### Locating a crystal with a specified basal-plane lattice thermal conductivity at 300 K among crystals of space group R-3m

Calculations with PET-OMat-S in UPET were made, one candidate at a time, to find which of 10 crystals of space group R-3m reached a basal-plane lattice thermal conductivity at 300 K of 13.95 W/(m K), within 0.40 W/(m K).

Before the search, the transverse speed of sound of every candidate was available from earlier work, and these values were tabulated as follows.

| candidate | transverse speed of sound (km/s) |
|---|---|
| Ca2PBr | 2.7 |
| InAlN2 | 4.2 |
| ScAlN2 | 5.8 |
| GaAlN2 | 5.2 |
| Y2ScInN4 | 4.0 |
| RbBiSe2 | 1.8 |
| Al2CO | 6.0 |
| Y2ScAlN4 | 4.4 |
| Mg2ZnCdO4 | 3.6 |
| MgSnN2 | 4.2 |

Earlier results for crystals of space group R-3m showed that those with a higher transverse speed of sound mostly had a higher basal-plane lattice thermal conductivity at 300 K, and this guided the choice of candidates.

The calculation for ScAlN2, the first candidate, gave 17.16 W/(m K).

The value exceeded the target, and GaAlN2, whose transverse speed of sound of 5.2 km/s was lower, was calculated next. It gave 13.69 W/(m K).

This crystal therefore matched the target of 13.95 W/(m K), and the search was complete after two runs.